Objective: identify which of 10 crystals of space group I-42d has a band gap of 3.0 eV, within 0.1 eV. The band gap is calculated with HSE06 in VASP, one candidate at a time. The geometries used here come from an earlier relaxation with PBE. Known mean atomic mass for all candidates:

| candidate | mean atomic mass (u) |
|---|---|
| Ge2SiN4 | 32.8 |
| AlCuSe2 | 62.1 |
| GaAgSe2 | 83.9 |
| MgGeAs2 | 61.7 |
| La2CdTe4 | 128.7 |
| AlCuS2 | 38.7 |
| AgInTe2 | 119.5 |
| GaCuTe2 | 97.1 |
| Al2BiSb | 96.2 |
| LiInTe2 | 94.2 |

Within crystals of space group I-42d, earlier results link a higher mean atomic mass to a smaller band gap in most cases. The selection relies on this.

Candidate 1: Ge2SiN4. Result: 3.9 eV. Since the value exceeds the target, MgGeAs2 is chosen next for its higher mean atomic mass of 61.7 u. Result: 1.3 eV. A straight line through the last two results places the target at a mean atomic mass of about 42.8 u. Of the remaining candidates, AlCuS2 is nearest, at 38.7 u, and gives 3.0 eV. The target of 3.0 eV is met by this crystal, and the search stops here.